The share of As replaced by P at which the lattice parameter b of GaInAs2 (Amm2) equals 16.878 Å, to within 0.030 Å, is found by calculations in the unnamed code with PBE. Admissible settings: 0, 12.5, 62.5, 87.5 and 100 %. No intermediate values can be computed.

First run: 100 %, result 16.213 Å. The first run, made at the end of the available range, gave too low a value. This leaves the settings on one side only. Of these, 87.5 % is next, and it yields 16.279 Å. The value moved toward the target but did not reach it. Going further, to 62.5 %, gives 16.455 Å. The linear estimate from the last two runs is about 2 %. The next run is at the nearest setting, 0 %, and gives 16.881 Å. This meets the target 16.878 Å within the tolerance. The search ends, having taken four runs.

All runs are summarised below, in the order of execution.

```
share replaced (%),b (Å)
100,16.213
87.5,16.279
62.5,16.455
0,16.881
```